## Screening of crystals that contain hafnium for a chosen elastic constant C13

The aim is an elastic constant C13 of 159 GPa (within 10 GPa) among 13 crystals that contain hafnium. SevenNet-l3i5 calculations in SevenNet treat one candidate at a time. As a starting point, the table below gives the volume per atom of each candidate from earlier calculations.

| candidate | volume per atom (Å³) |
|---|---|
| HfVN2 (P4/mmm) | 10.544 |
| HfWN2 (P-6m2) | 11.276 |
| HfMoN2 (P-3m1) | 11.241 |
| SrHfI2 (P-3m1) | 29.544 |
| ZrHfVN3 (P3m1) | 10.901 |
| Ba2HfMnO6 (P4/mmm) | 13.788 |
| HfCu2HgS4 (I-42m) | 21.749 |
| Hf3Co3SiGe2 (P-6) | 14.959 |
| HfTi2C3 (I4/mmm) | 11.118 |
| ZrHfPb2O6 (P4/mmm) | 14.633 |
| BaCaHf2O6 (P4/mmm) | 14.325 |
| ZrHfTaN3 (P3m1) | 11.546 |
| Hf2Ga2InN5 (R-3m) | 12.551 |

Within crystals that contain hafnium, previous results link a larger volume per atom mostly to a lower elastic constant C13. The next candidate is chosen with this in mind.

The first candidate, Hf2Ga2InN5, gives an elastic constant C13 of 48 GPa. Next is HfVN2, whose volume per atom of 10.544 Å³ is smaller. Its result is 180 GPa. A straight line through the last two results puts the target at a volume per atom of about 10.863 Å³. Closest among those left is ZrHfVN3 (10.901 Å³), which gives 163 GPa. The result matches the target of 159 GPa, so this crystal is the one sought.